Which pressure gives BaZrSe3 (P6_3/mmc) a lattice parameter a of 7.122 Å, to within 0.010 Å? Calculations with PBE in CP2K are used to find out. Consider only 0, 1, 2 and 3 GPa, since runs at any other setting are not possible here.

The first run, at 3 GPa, gives 7.094 Å.

With the value too low, the next setting is chosen on the side indicated by the fact that pressure usually shortens the lattice parameters. This is 2 GPa, and the result is 7.146 Å. Result. Between 2 GPa and 3 GPa there is no further setting, and the target 7.122 Å lies between their results. Neither is within the tolerance. The best available choice is 2 GPa, which gives 7.146 Å. Interpolating linearly, the target corresponds to about 2.5 GPa.